## Pressure as a means of setting the density of BN (wurtzite)

We determine the pressure at which the density of BN (wurtzite) reaches 3.53 g/cm³ to within 0.01 g/cm³, using r2SCAN calculations performed with VASP 6.6.1. Runs could be performed exclusively at 0, 2.5, 5, 7.5 and 10 GPa, and no intermediate settings were considered.

We begin at 0 GPa, which gives 3.48 g/cm³. The current value is too low. As pressure raises the density, the appropriate next setting is 2.5 GPa, for which the calculation returned 3.51 g/cm³. A linear estimate based on the last two runs places the target near 4.2 GPa. The closest available setting is 5 GPa, which yields 3.53 g/cm³. With this result inside the tolerance, the search is complete after three runs in total.